# Tuning the strain normal to the plane of Sr2TiNbO6 (I4/m) by biaxial strain in the (001) plane

At which biaxial strain in the (001) plane does the strain normal to the plane of Sr2TiNbO6 (I4/m) reach -0.74 %, within 0.20 %? I answer this question with calculations using PBEsol in VASP 6.6.1. Calculations are available only at the following settings: -3, -1.5, +1.5 and +3 %.

A first calculation at +3 % yields -1.64 %. The value so far is too low. Since a crystal that is stretched in a plane usually gets thinner across it, I move to -1.5 %, which gives 1.02 %.

A straight line through the last two runs reaches the target at about +1.5 %. The nearest available setting is +1.5 %, and there I obtain -0.88 %. The result falls within the tolerance, and three runs were enough to reach it.